At which pressure does the mean nearest-neighbour distance of Mg3ZnO4 (P4/mmm) reach 2.0831 Å, within 0.0030 Å? We answer this with rigid-ion Morse calculations in LAMMPS 22 Jul 2025. Runs are only possible at the following settings: 0, 5, 10 and 20 GPa.

We start at 0 GPa, which gives 2.0996 Å. So far the value is too high. Since pressure usually brings the atoms closer together, the next run moves to the side that this points to, with 10 GPa, and gives 2.0659 Å. A linear estimate from the last two results puts the target near 4.9 GPa. We therefore run at 5 GPa, the closest available setting, and obtain 2.0816 Å. This meets the tolerance, and the search ends here, having taken three runs in total.